The aim is to find the biaxial strain in the (0001) plane at which CdSiN2 (R3m) has a density of 5.870 g/cm³, to within 0.009 g/cm³. Runs are made with LDA in Quantum ESPRESSO 7.5. The available settings are -1, -0.5, 0, +0.5 and +1 %. Runs at other values are not possible.

We start at -0.5 % and obtain 6.003 g/cm³.

Current value: too high. Because stretching a crystal usually lowers its density, the search moves toward 0 %. Result: 5.959 g/cm³.

The linear estimate from the last two runs is about +1.01 %. The nearest setting that can be used is +1 %. It gives 5.873 g/cm³.

With this, the target 5.870 g/cm³ is met within the tolerance. The search is complete.